Task: find the biaxial strain in the (100) plane at which the volume per atom of Mo4Se3S5 (Cm) reached 18.326 Å³, within 0.050 Å³. Calculations were run with PET-OMat-S+D3(BJ) in UPET. Runs were possible only at -3.6, -2.4, -1.2 and 0 %.

The first run, at −2.4 %, gave 17.642 Å³.

So far the result was too low. It is known that stretching a crystal usually gives it more volume. On that basis −1.2 % was chosen next. It gave 17.962 Å³.

From a straight line through the last two points, the target lay at about +0.2 %. At 0 %, the nearest available setting, the result was 18.297 Å³.

The search ended here, since the result was inside the tolerance. Total: three runs.